The goal is a Debye temperature of 276.5 K, to within 10.0 K, among 12 crystals that contain phosphorus. Candidates are calculated one after another with PET-OMat-S in UPET.

Previous calculations provide the volume per atom for each candidate, shown in the table.

| candidate | volume per atom (Å³) |
|---|---|
| Ti3Mn3InP (Amm2) | 14.1 |
| In2CdSnAs2P2 (Fmm2) | 27.9 |
| In12BiSb2As3P6 (P1) | 29.9 |
| MgSiP2 (I-42d) | 21.2 |
| VCrP2 (P-3m1) | 12.8 |
| In7AsP6 (R3m) | 26.9 |
| InB3P4 (P-4m2) | 14.6 |
| CdSnP2 (I-42d) | 26.2 |
| MnNiB2P2 (Pm) | 10.7 |
| Al2SbP (Pmm2) | 25.1 |
| GaAlP2 (P-4m2) | 20.9 |
| TiAlInP3 (P3m1) | 23.0 |

Among crystals that contain phosphorus, a larger volume per atom has mostly gone with a lower Debye temperature in earlier results, and the search uses this.

First run: In2CdSnAs2P2, giving 255.4 K.

The result is below the target. We move to a smaller volume per atom and take CdSnP2 (26.2 Å³), which gives 281.1 K.

The crystal fits the target 276.5 K. The search is finished.